### Which of the crystals of three elements has the wanted basal-plane Drude plasma energy

Which of 14 crystals of three elements has a basal-plane Drude plasma energy of 7.91 eV, within 0.20 eV? We calculated the basal-plane Drude plasma energy one candidate at a time with PBEsol in the unnamed plane-wave code. From earlier calculations, the candidates have the following values of Fermi velocity.

```
candidate         mean Fermi velocity (×10⁵ m/s)
Ti2CuRh (P4mm)                             2.563
TiTaC (R3m)                                3.639
TaNbAg2 (P4/mmm)                           4.947
CuAuSn2 (P-3m1)                           11.321
NbCo2Rh (P4/mmm)                           3.153
TiTaN (P3m1)                               3.766
HfNbGe2 (P4/mmm)                           4.031
TaCo2Cu (P4/mmm)                           4.178
WGeC2 (R3m)                                4.183
Mo2SbAs (P-6m2)                            4.723
InCu2Au (P-3m1)                            9.153
TaVC2 (R-3m)                               4.979
V2GaC (R-3m)                               3.235
VWN (R3m)                                  3.469
```

Earlier results for crystals of three elements show that those with a higher Fermi velocity mostly have a higher basal-plane Drude plasma energy, which guides the choice among these candidates. A first calculation for Mo2SbAs yields a basal-plane Drude plasma energy of 4.47 eV. The result is under the target, so the next choice was InCu2Au, with its higher Fermi velocity of 9.153 ×10⁵ m/s. It gives 8.10 eV. That is close enough to the target, 7.91 eV, and the search ends with this crystal after two runs.